Here 10 crystals of three elements are screened for a maximum zone-centre phonon frequency without LO shift of 1122.2 cm⁻¹, within 40.0 cm⁻¹. The maximum zone-centre phonon frequency without LO shift of each candidate is computed separately with CHGNet 0.3.0 in the chgnet package. The table below gives the known mean atomic mass for every candidate.

```
candidate,structure,mean atomic mass (u)
MnInNi2,Heusler,72
Ti2InC,P6_3/mmc,56
TaNbO4,Cmmm,56
LaPtBi,half-Heusler,181
In6MoO12,R-3,51
ScBO3,R-3c,21
NaSbTe2,R-3m,100
CrIn6O12,R-3,49
W3MoO12,Cm,52
CsK3Cl4,Pm-3m,49
```

Among crystals of three elements, a higher mean atomic mass mostly goes with a lower maximum zone-centre phonon frequency without LO shift, as earlier results show. The search uses this to choose the next candidate.

The first calculation is for TaNbO4. It yields a maximum zone-centre phonon frequency without LO shift of 473.2 cm⁻¹. Since the result is too low, ScBO3 is chosen next for its lower mean atomic mass of 21 u. It yields 1119.3 cm⁻¹. The target is reached with ScBO3, which gives 1119.3 cm⁻¹, after two runs.